## Tuning the volume per atom of ZrTiPb2O6 (Pmm2) by varying the biaxial strain in the (010) plane

For ZrTiPb2O6 (Pmm2), which biaxial strain in the (010) plane gives a volume per atom of 13.675 Å³, to within 0.010 Å³? Calculations with PBEsol, run in VASP, will tell us. Calculations are possible at 0, +0.5, +1 and +1.5 %, but not at any setting in between.

We start at 0 %, which gives 13.584 Å³. The value so far is too low. Since stretching a crystal usually gives it more volume, the next setting should be +0.5 %, which gives 13.672 Å³. This result is close enough to the target, so no further runs are needed.